Goal: the pressure at which Ag (hcp) has a mean nearest-neighbour distance of 2.878 Å, within 0.002 Å. Calculations with EAM in LAMMPS. The settings are limited to 0, 1.5, 3 and 4.5 GPa.

Start at 0 GPa, giving 2.891 Å.

Value too high. Because pressure usually brings the atoms closer together, the search moves to 1.5 GPa. Result: 2.878 Å. This lies within tolerance. No further runs are needed.